The question here is at which pressure the lattice parameter c of Hf2SiGeO8 (I-4) reaches 10.305 Å, within 0.010 Å. Calculations with PBEsol in VASP answer it. Keep in mind that we can only run the calculations at 0, 3, 6 and 12 GPa, so the answer has to be one of those settings.

The first run, at 3 GPa, gives 10.351 Å. The current result is too high, and pressure usually shortens the lattice parameters. Putting those two together, the next setting to try was 6 GPa. It gave 10.299 Å. That is within the tolerance, so the search stops here.